At which pressure does the mean nearest-neighbour distance of Al12NiAgRh2 (I4/mmm) reach 2.6384 Å, within 0.0020 Å? We answer this with r2SCAN calculations in the unnamed plane-wave code. Only a fixed set of settings can be used. These are 0, 2, 4, 6 and 8 GPa.

Our first calculation is at 2 GPa. It yields 2.6590 Å.

From physics we know that pressure usually brings the atoms closer together. The current value is too high, so we move to 6 GPa. The result is 2.6384 Å. It is within the tolerance. So two runs were enough to reach the target.